Finding a crystal with a chosen band gap among crystals of three elements

We have 11 crystals of three elements and want one whose band gap is 1.189 eV, give or take 0.100 eV. We calculate the band gap for one candidate after another with PBE+D3(BJ) in VASP. The structures we start from come out of an earlier relaxation with PBEsol, not with the method used here.

The mean atomic mass is known for each crystal, and we list it below:

\begin{tabular}{lrr}
\hline
candidate & structure & mean atomic mass (u) \\
\hline
SnSiO4 & Cmmm & 35.1 \\
In2SbAs & R3m & 106.6 \\
CaAlAs & P3m1 & 47.3 \\
GeSeS & I2\_12\_12\_1 & 61.2 \\
NaLiSe2 & P3m1 & 47.0 \\
Cd4CuAs3 & P-6m2 & 92.2 \\
Li3SbO4 & I4/mmm & 25.8 \\
Si3Ge3N8 & C2 & 29.6 \\
LiH2N & Fddd & 5.7 \\
MgCdS2 & P3m1 & 50.2 \\
CuAuSn8 & C222 & 121.0 \\
\hline
\end{tabular}

For crystals of three elements, earlier results tell us something useful: when the mean atomic mass is higher, the band gap is mostly smaller. So we let the mean atomic mass steer the search.

We begin with SnSiO4 and get 2.151 eV.

That lands too high. We choose GeSeS, which has a higher mean atomic mass of 61.2 u, and get 1.639 eV.

If we draw a straight line through the last two points, the target sits near a mean atomic mass of 84.1 u. The closest remaining candidate is Cd4CuAs3, at 92.2 u, and it gives 0.000 eV.

Look at what the three runs give us. Together with the search rule, they say the crystal we want has a mean atomic mass between 61.2 u and 92.2 u, with 1.189 eV as the aim. No candidate we have not tried yet lands in that range, so the search stops here. The nearest value belongs to GeSeS, at 1.639 eV.